Finding the strain along [0001] under uniaxial stress at which Zr2Hf2C3N (R3m) attains a chosen density

I sought the strain along [0001] under uniaxial stress at which the density of Zr2Hf2C3N (R3m) reaches 9.73 g/cm³ within 0.01 g/cm³, using MACE-MPA-0 calculations in MACE 0.3.16. Calculations can be carried out only at the following settings: -0.75, 0, +0.75 and +1.5 %.

I started the search at 0 %, which gave 9.69 g/cm³. It is known that stretching a crystal usually lowers its density. As my value so far was too low, I moved to −0.75 %, where the calculation gave 9.73 g/cm³. This is close enough to 9.73 g/cm³ to fall within the tolerance, so no further runs were needed.